Finding the pressure at which CaO (rock salt) reaches a set volume per atom

Target: a volume per atom of 13.310 Å³ for CaO (rock salt), with a tolerance of 0.080 Å³. The setting to vary is the pressure, and the calculations use r2SCAN in VASP. Only the settings 0, 5, 10, 15 and 20 GPa are available, so the search is limited to these values.

Run one is at 20 GPa. It gives 12.187 Å³. Our value is too low, and pressure lowers the volume per atom. The search therefore moves to 10 GPa, where we get 12.892 Å³. A linear estimate based on the last two runs gives 4.1 GPa. Next is 5 GPa, the closest available setting, with a result of 13.337 Å³. This meets the target of 13.310 Å³ within the tolerance. The search is complete.